Among 8 crystals with the spinel structure, I looked for one with a minimum direct gap of 3.090 eV, within 0.060 eV, calculating the minimum direct gap with optB88-vdW in CP2K for one candidate at a time. The following table gives the volume per atom of the candidates, taken from earlier calculations.

```
candidate  volume per atom (Å³)
Ga2CdS4                  20.977
In2CdS4                  24.085
Al2CdS4                  19.954
Y2CdS4                   25.574
Mg2GeO4                  10.436
Lu2CdS4                  24.558
La2CdS4                  29.362
Sc2CdS4                  22.527
```

To choose the next candidate, I relied on earlier results for crystals with the spinel structure: those with a larger volume per atom mostly show a smaller minimum direct gap.

The first calculation, for Y2CdS4, gave 1.111 eV. Since this falls short of the target, I turned to a crystal with a smaller volume per atom, namely Mg2GeO4 (10.436 Å³), and obtained 3.086 eV. This is the crystal I was looking for, so the search ends here.